## A target minimum direct gap among crystals that contain oxygen

Calculations with HSE06@PBE in GPAW are made, candidate by candidate, to find which of 12 crystals that contain oxygen reaches a minimum direct gap of 3.81 eV within 0.10 eV. All structures had previously been relaxed using r2SCAN. The mean atomic mass is already known for each candidate and is listed below.

```json
[
  {"candidate": "LuYAl2O6 (P2_1/c)", "mean atomic mass (u)": 41.4},
  {"candidate": "PbZrO3 (Pnma)", "mean atomic mass (u)": 69.3},
  {"candidate": "Hf2SiSnO8 (Pm)", "mean atomic mass (u)": 52.6},
  {"candidate": "LaYH6O6 (P-6)", "mean atomic mass (u)": 23.6},
  {"candidate": "Hf2WMoO10 (Pm)", "mean atomic mass (u)": 56.9},
  {"candidate": "HfSiO4 (R-3m)", "mean atomic mass (u)": 45.1},
  {"candidate": "Ba6SiGeO10 (I-42m)", "mean atomic mass (u)": 60.3},
  {"candidate": "LuYAl2O6 (P-3m1)", "mean atomic mass (u)": 41.4},
  {"candidate": "Y3NbO7 (Cmmm)", "mean atomic mass (u)": 42.9},
  {"candidate": "Li14P2N6O3 (P-3)", "mean atomic mass (u)": 11.6},
  {"candidate": "CsAuO (Cmcm)", "mean atomic mass (u)": 115.3},
  {"candidate": "YAl3O6 (R3)", "mean atomic mass (u)": 26.6}
]
```

A trend is known from earlier results for crystals that contain oxygen: a higher mean atomic mass mostly goes with a smaller minimum direct gap. It is applied here to guide the choice.

A value of 4.66 eV is calculated for the first candidate, LuYAl2O6 (P2_1/c).

A higher mean atomic mass is sought because the last value is too high. The candidate Ba6SiGeO10 (60.3 u) is taken and gives 4.95 eV.

For Ba6SiGeO10, the result departs from the target, against the expected tendency. This shows that more than the mean atomic mass is involved. The search proceeds. As the last value lies above the target, PbZrO3, with a higher mean atomic mass of 69.3 u, follows. It yields 3.85 eV.

This crystal is therefore the one sought, and the search ends after three runs.